The question addressed by these PBEsol calculations in VASP 6.6.1 is at which biaxial strain in the (0001) plane the density of PdSb (NiAs type) equals 9.12 g/cm³, within a tolerance of 0.01 g/cm³. Runs can be performed at 0, +1, +2 and +3 %, and at no settings in between.

Starting from 0 %, the first result is 9.41 g/cm³. At this point the result is too high. It is known that stretching a crystal usually lowers its density. This points the search toward +2 %, where the value is 9.22 g/cm³. From the last two runs, a linear estimate puts the target at about +3.1 %. The closest setting available is +3 %, and there the result is 9.12 g/cm³. That value is close enough to the target of 9.12 g/cm³, and no further runs are needed.

The table below lists all runs described above, in the order in which they were made.

```
strain (%)  density (g/cm³)
0                      9.41
2                      9.22
3                      9.12
```